The search is for a crystal among 8 crystals of space group C2/m whose band gap is 4.6 eV, within 0.1 eV. Candidates are calculated one at a time with PBEsol+D3 in SIESTA 5.4.2. Previous calculations provide the volume per atom for all candidates.

```
candidate,volume per atom (Å³)
InSe,25.12
MgCdCl4,22.62
InS,22.06
BaSrCd4P4,23.44
Al2O3,9.35
In2Ge2O7,13.08
Sr2Sb2S3O2,20.86
P2Te3,25.04
```

Earlier results for crystals of space group C2/m show that those with a larger volume per atom mostly have a smaller band gap. This relation guides the choice among the candidates.

The first candidate is MgCdCl4, whose band gap comes out as 4.0 eV. Too low a result calls for a smaller volume per atom. The choice falls on Sr2Sb2S3O2, whose volume per atom is 20.86 Å³, and it gives 0.9 eV. The rule of thumb fails for Sr2Sb2S3O2, whose result lies further from the target. Other things besides the volume per atom matter, and the search continues. To raise the value, a crystal with a smaller volume per atom is needed. Al2O3, with 9.35 Å³, gives 4.6 eV. This crystal meets the target, and the search ends after three runs.